The aim is to find, among 11 crystals that contain palladium, a crystal with a Debye temperature of 278 K, accepted within 3 K. Each candidate is calculated separately with EAM, using LAMMPS.

For each candidate, the mean nearest-neighbour distance is already known from previous calculations and is listed below.

| candidate | mean nearest-neighbour distance (Å) |
|---|---|
| Fe2Ni9Pd (Cmmm) | 2.49 |
| CoNiPd2 (Cmmm) | 2.64 |
| Pd5Mo (P-62m) | 2.77 |
| Fe3Pd2Pt (P4/mmm) | 2.63 |
| AlPd7 (I4/mmm) | 2.75 |
| CoNi2PdPt (Pc) | 2.55 |
| Fe2CoPd (Cmmm) | 2.60 |
| Fe3Ni7PdPt (Pmmm) | 2.49 |
| Co3NiPd4 (R-3m) | 2.64 |
| Ni2PdPt (P2/m) | 2.60 |
| Co5AgPd (P2_1/m) | 2.53 |

In earlier results for crystals that contain palladium, the Debye temperature mostly falls as the mean nearest-neighbour distance rises, so that a larger mean nearest-neighbour distance goes with a lower Debye temperature. The candidates are chosen accordingly. The first crystal to be calculated is Fe2Ni9Pd, and the result is 406 K. Because the value is too high, the search turns to Pd5Mo, which has a larger mean nearest-neighbour distance (2.77 Å). The calculation gives 248 K. From the last two points, a straight line predicts a mean nearest-neighbour distance of roughly 2.72 Å. The nearest remaining crystal is AlPd7, with 2.75 Å. It yields 280 K. This crystal is the one that was looked for, so the search ends here.